For BiVO4 (I4_1/amd), we search for the biaxial strain in the (001) plane that gives a minimum direct gap of 2.837 eV within 0.020 eV. The runs use r2SCAN in GPAW 26.7.0. Calculations are available only at -2.4, -1.2, 0, +1.2 and +2.4 %.

The search begins at 0 %, with a result of 2.794 eV. This falls short of the target. A single run gives no direction. At −2.4 %, the result is 2.546 eV. The last step went the wrong way. The next run, at +1.2 %, lies on the other side. It gives 2.909 eV. Results for 0 % and +1.2 % enclose the target of 2.837 eV. These settings are neighbours, and both miss the tolerance. The best result is 2.794 eV, for 0 %. Interpolating linearly gives an estimate of about +0.4 %.

A full list of the runs, in order, is given below.

| strain (%) | minimum direct gap (eV) |
|---|---|
| 0 | 2.794 |
| −2.4 | 2.546 |
| 1.2 | 2.909 |